At which pressure does the volume per atom of Se (C2/m) reach 21.398 Å³, within 0.080 Å³? This is answered here by calculations with PBEsol in VASP. For this question, results exist at 0, 1.5, 3, 4.5 and 6 GPa only.

The first run, at 0 GPa, gives 21.854 Å³. Because pressure lowers the volume per atom, a result that is too high tells us which side to search on. The next run uses 3 GPa and gives 20.976 Å³. A linear estimate from the last two results puts the target near 1.6 GPa. We run the closest available setting, 1.5 GPa, and obtain 21.394 Å³. This is close enough to 21.398 Å³ to stop, after three runs in total.